Which of these 12 crystals of space group Immm has a formation energy of −0.416 eV/atom, within 0.100 eV/atom? To find out, we calculate the formation energy candidate by candidate, with MACE-MPA-0 in MACE. Before starting, it helps to recall the volume per atom of the candidates, known from earlier calculations:

```
candidate  volume per atom (Å³)
Ni2Pt                     12.68
HgPb2Te3                  33.40
NiPd2Si6                  15.42
Sc4Al3N7                  10.28
Sr2Cu3O5                  12.74
TaNb2C3                   11.35
Al2Ni                     13.30
Co2PtSi6                  13.97
Mg2CdO3                   11.09
HfSi2GeO8                  9.55
Hf2TiO6                   10.41
YAl2N3                    10.84
```

Earlier results for crystals of space group Immm show that those with a larger volume per atom mostly have a higher formation energy. We use this to guide the choice of candidates. The first candidate is HfSi2GeO8, and its formation energy comes out as −2.655 eV/atom. That lies below the target, so we look for a larger volume per atom. The choice is Co2PtSi6, whose volume per atom is 13.97 Å³, and the result is −0.469 eV/atom. The result lies within the tolerance, which makes this the crystal sought. No further candidates need to be checked.